**Target density of states near the Fermi level among crystals that contain platinum**

The aim is to find which of 9 crystals that contain platinum has a density of states near the Fermi level of 1.785 states/eV per atom, within 0.060 states/eV per atom. The density of states near the Fermi level is calculated with r2SCAN+D3(BJ)-ATM in the unnamed code, one candidate at a time.

For all candidates, the mean atomic mass is known beforehand:

| candidate | mean atomic mass (u) |
|---|---|
| Au2Pt (Immm) | 196.34 |
| Al3Pt2 (P-3m1) | 94.22 |
| MgTaPt2 (P4/mmm) | 148.85 |
| PdPt (P4/mmm) | 150.75 |
| PtTeSe (P3m1) | 133.88 |
| PdPt2 (I4/mmm) | 165.53 |
| MgPt2W (P4/mmm) | 149.58 |
| MgTiPt2 (P4/mmm) | 115.58 |
| PtRu2 (Immm) | 132.41 |

The choice is guided by earlier results for crystals that contain platinum: where the mean atomic mass is higher, the density of states near the Fermi level is mostly higher as well.

First, PdPt is calculated: 1.709 states/eV per atom. Since the value falls short of the target, PdPt2 follows, with a higher mean atomic mass (165.53 u) and a result of 1.799 states/eV per atom. The result meets the target of 1.785 states/eV per atom within tolerance, and the search ends with this crystal after two runs.